**Finding the pressure at which SiO2 (rutile) reaches a target band gap**

At which pressure does the band gap of SiO2 (rutile) reach 5.45 eV, within 0.02 eV? We answer this with PBEsol calculations in FLEUR MaX-R8.1. The available settings are 0, 2.5, 5 and 7.5 GPa. Runs at any other setting are not possible.

Our first calculation is at 0 GPa. It yields 5.32 eV.

The first run already sat at an end of the range and came out too low. So the search can only move in one direction. We try 5 GPa next. It gives 5.58 eV.

The linear estimate from the last two runs is about 2.5 GPa. The closest setting we can use is 2.5 GPa. There the result is 5.45 eV.

It is within the tolerance. So three runs were enough to reach the target.